Target: a Fermi velocity of 5.22 ×10⁵ m/s for MgW (Cmmm), within 0.01 ×10⁵ m/s. Setting: biaxial strain in the (010) plane. Method: WC in FLEUR. All geometries had been optimized with PBEsol before this work. Calculations are available only at -3, -2, -1 and 0 %.

Run one uses 0 % and gives 4.98 ×10⁵ m/s. The search began at an end of the available settings. That result falls short of the target. The next candidate is -2 %, on the only side left. It yields 5.17 ×10⁵ m/s. The change was in the right direction but too small. We go further, to -3 %, and obtain 5.22 ×10⁵ m/s. The result lies within the tolerance. The search ends after three runs.